Here's a search for the share of Co replaced by Ru at which Co3Ni2Si10 (Immm) has a density of 5.34 g/cm³ (tolerance 0.02 g/cm³). All runs are PBE, done in SIESTA 5.4.2. For reference, the setup only allows runs at 0, 33.3, 66.7 and 100 %.

The first run, at 33.3 %, gives 5.02 g/cm³. That's too low, and from one run there's no telling which way to go, so the second run is at 66.7 %. It gives 5.17 g/cm³. That moved the right way but not far enough, so the next run is further on, at 100 %. It gives 5.33 g/cm³. That's within the tolerance, so the search is done.